Which of 12 crystals that contain germanium has a maximum zone-centre phonon frequency without LO shift of 234.3 cm⁻¹, within 20.0 cm⁻¹? You calculate the maximum zone-centre phonon frequency without LO shift for one candidate at a time with PET-OMat-S in UPET.

Here is the known mean atomic mass of each candidate.

| candidate | mean atomic mass (u) |
|---|---|
| Ti2SiGe (P2/m) | 49.11 |
| CoGe (P2_13) | 65.78 |
| Lu2AgGe2 (P4/mbm) | 120.61 |
| W2MoSi4Ge2 (C2) | 80.14 |
| Hf2SiGeO8 (P-4m2) | 48.81 |
| Si5Ge7 (Cm) | 54.07 |
| GeSnN2 (R3m) | 54.84 |
| GeSn2N4 (P2_1/m) | 52.30 |
| LaMg2Ge2 (P-3m1) | 66.56 |
| Ge5C3 (P-43m) | 49.90 |
| Ru2SiGe3 (P3m1) | 74.69 |
| MoGe2C3 (P6_3mc) | 46.21 |

Past results for crystals that contain germanium guide the search. In these crystals a higher mean atomic mass mostly means a lower maximum zone-centre phonon frequency without LO shift. Si5Ge7 comes first, with a maximum zone-centre phonon frequency without LO shift of 459.7 cm⁻¹. To bring the value down, you take Ru2SiGe3, with a higher mean atomic mass (74.69 u), and obtain 287.8 cm⁻¹. Joining the last two results by a straight line, you expect the target at a mean atomic mass of about 81.11 u. You pick W2MoSi4Ge2, at 80.14 u, and get 397.0 cm⁻¹. With W2MoSi4Ge2, the value moves the wrong way. The mean atomic mass does not tell the whole story, so you keep searching. Since the value exceeds the target, Lu2AgGe2 comes next, with a higher mean atomic mass of 120.61 u. It gives 235.4 cm⁻¹. The value is close enough to 234.3 cm⁻¹, so this crystal is the answer.